The target is a lattice parameter c of 48.5417 Å for Zn3Cd2SeS4 (R3m), with a tolerance of 0.0100 Å. The setting varied is pressure, and each point is calculated with WC in SIESTA. The accessible settings are limited to 0, 0.5, 1 and 1.5 GPa.

We start at 0 GPa and obtain 48.7367 Å. The current value is too high. It is known that pressure usually shortens the lattice parameters. Accordingly, 0.5 GPa comes next and yields 48.6399 Å. A linear estimate from the last two points gives about 1.01 GPa. The closest setting available, 1 GPa, gives 48.5417 Å. With the result this close to 48.5417 Å, within the tolerance, no further runs are needed. The search took three runs.